# Search over share of O replaced by S for a target band gap in ZrTi3O8 (Cm)

This search fixes the share of O replaced by S for which ZrTi3O8 (Cm) reaches a band gap of 2.3 eV, give or take 0.1 eV. Calculations: revPBE, GPAW. We take structures that were relaxed beforehand with PBEsol, not with the method of these calculations. The only settings we can calculate are 0, 12.5, 50, 87.5 and 100 %.

We begin with 50 %, which yields 1.1 eV. Too low so far, and the direction is unclear from a single run. We add a run at 87.5 %: 0.5 eV. We reverse direction and run at 12.5 %, since the last step goes the wrong way. Result: 1.8 eV. Right direction, too short a step. The next run at 0 % gives 2.2 eV. That is within the tolerance. The search takes four runs in total.